# Searching among crystals that contain tantalum for a wanted Fermi velocity

We search among 8 crystals that contain tantalum for one whose Fermi velocity equals 7.00 ×10⁵ m/s to within 0.04 ×10⁵ m/s. Each candidate is calculated in turn, using WC+SOC in FLEUR. Before these calculations, the crystal structures had been relaxed with a different method, namely PBEsol. Each candidate's mean atomic mass, known beforehand, appears in the table that follows.

| candidate | structure | mean atomic mass (u) |
|---|---|---|
| TiTaC2 | R-3m | 63 |
| TaSiC2 | R-3m | 58 |
| TaSi2 | I4/mmm | 79 |
| ZrTaC2 | R-3m | 74 |
| TaVC2 | P4/mmm | 64 |
| ZrTaC2 | P4/mmm | 74 |
| TaMoC2 | P4/mmm | 75 |
| TaNbC2 | P4/mmm | 74 |

For crystals that contain tantalum, earlier results suggest that the mean atomic mass and the Fermi velocity tend to rise together: a higher mean atomic mass mostly comes with a higher Fermi velocity. This guides the choice of candidates.

The first candidate is TaSi2, and its Fermi velocity comes out as 7.52 ×10⁵ m/s. Being above the target, the result points toward a lower mean atomic mass, so we calculate TaMoC2 (75 u) and find 6.97 ×10⁵ m/s. This is within the tolerance around the target of 7.00 ×10⁵ m/s, so the crystal sought has been found.